Finding a crystal with a given density among crystals that contain zirconium

We look for a crystal with a density of 5.420 g/cm³, within 0.200 g/cm³, among 11 crystals that contain zirconium. Each candidate is calculated separately with PET-MAD-S 1.6, using UPET 0.3.1. The mean atomic mass is already known for each candidate and is listed in the following table.

| candidate | structure | mean atomic mass (u) |
|---|---|---|
| Zr2Ge2PCl | P4mm | 65.69 |
| ZrHfTi2O8 | C222 | 41.12 |
| Zr2Ni | I4/mcm | 80.38 |
| Zr2VCN2 | P3m1 | 45.57 |
| Zr3Hf2Si2N3 | Immm | 72.88 |
| Zr2Hf2NbC3N2 | Imm2 | 69.64 |
| Sr2ZrTiO6 | P4/mmm | 41.03 |
| Zr3HfC2N2 | Cm | 63.02 |
| ZrTa2Nb3N6 | Cm | 67.99 |
| ZrNbN2 | Fd-3m | 53.04 |
| ZrHf2Nb2N5 | I4mm | 70.41 |

Among crystals that contain zirconium, a higher mean atomic mass has mostly gone together with a higher density in earlier results, and the search uses this as a guide. The search starts with ZrTa2Nb3N6. Its calculated density is 10.398 g/cm³. The value is above the target. The next candidate therefore has a lower mean atomic mass: Sr2ZrTiO6, at 41.03 u, gives 5.189 g/cm³. Joining the last two results with a straight line points to a mean atomic mass of about 42.23 u. Among those still untried, ZrHfTi2O8 (41.12 u) is nearest, and its result is 5.343 g/cm³. This crystal meets the requirement, and the search is complete after three runs.